Screening crystals of space group P1 for a target formation energy

To find which of 11 crystals of space group P1 has a formation energy of −1.5200 eV/atom within 0.0900 eV/atom, candidates are calculated one at a time with PBEsol in VASP 6.6.1.

Earlier calculations provide the mean nearest-neighbour distance for all candidates, shown in the table.

| candidate | mean nearest-neighbour distance (Å) |
|---|---|
| LuYSiGeO7 | 1.779 |
| Mg2AsP7 | 2.279 |
| Cs4H4Se3SO16 | 1.620 |
| Al4In2WO12 | 1.882 |
| ZnHg2PbTe4 | 2.747 |
| AlGa3In4As4P4 | 2.444 |
| Zr3Hf3O2 | 2.229 |
| Mg3Zn2CdO6 | 1.985 |
| YAl2Ga2InN6 | 1.949 |
| Ga6Sb2AsP3 | 2.407 |
| Al2Ga3InN6 | 1.924 |

For crystals of space group P1, earlier results suggest that the formation energy is mostly higher where the mean nearest-neighbour distance is larger. The choice of candidates follows this trend.

The calculation for Al4In2WO12, the first candidate, gives −2.4416 eV/atom.

The value falls short of the target. Next is Zr3Hf3O2, which has a larger mean nearest-neighbour distance (2.229 Å), and it gives −1.4807 eV/atom.

This crystal is the one that was looked for, so the search ends after two runs.